**Dependence of the band gap of SiO2 (P4_12_12) on share of Si replaced by Ge**

Calculations with PBE in VASP locate the share of Si replaced by Ge that brings the band gap of SiO2 (P4_12_12) to 3.649 eV, within 0.100 eV. Values exist only at 0, 25, 50, 75 and 100 %, with no intermediate settings.

Initially, at 50 %, the value is 4.208 eV. The result exceeds the target, and a single run fixes no direction, so a trial at 100 % is made, giving 3.235 eV. A straight line through the last two runs reaches the target at about 79 %, and the nearest available setting, 75 %, gives 3.599 eV. This is within the tolerance of the target, and the search ends.

All runs are summarized below in the order in which they were carried out.

```
share replaced (%)  band gap (eV)
50                          4.208
100                         3.235
75                          3.599
```